Which of 11 crystals that contain indium has a formation energy of -0.63 eV/atom, within 0.06 eV/atom? The formation energy is calculated for one candidate at a time with PBE in VASP 6.6.1.

The table lists the mean nearest-neighbour distance of each candidate as obtained in earlier calculations.

```
candidate     structure  mean nearest-neighbour distance (Å)
In6AsP5              R3                                2.586
AlGa2InCu2O8         Pm                                1.950
ScAlIn2N4          P3m1                                2.053
In2Ni3Cu          P-6m2                                2.550
YSc2Al2InN6          C2                                2.141
InBBiP             Pmm2                                2.251
InTl2SbS4         I-42m                                2.689
YGaInN3            Imm2                                2.231
ScAlIn4N6            Cm                                2.068
NbInPb2O6          Amm2                                2.049
GaInCu2Pd2        P-6m2                                2.581
```

For crystals that contain indium, earlier results indicate that the formation energy mostly rises with the mean nearest-neighbour distance: a larger mean nearest-neighbour distance usually means a higher formation energy. This informs the selection. The first candidate, ScAlIn4N6, gives a formation energy of -0.41 eV/atom. Too high, so the search turns to a smaller mean nearest-neighbour distance, choosing AlGa2InCu2O8 (1.950 Å), which gives -1.52 eV/atom. The last two results, joined by a straight line, point to a mean nearest-neighbour distance near 2.045 Å. Among those left, NbInPb2O6 at 2.049 Å is closest, and it gives -1.81 eV/atom. NbInPb2O6 moves the result away from the target, so more than mean nearest-neighbour distance matters. Since the value is too low, ScAlIn2N4 follows, with its larger mean nearest-neighbour distance of 2.053 Å. The result is -0.64 eV/atom. The search ends here, as this crystal fulfils the requirement.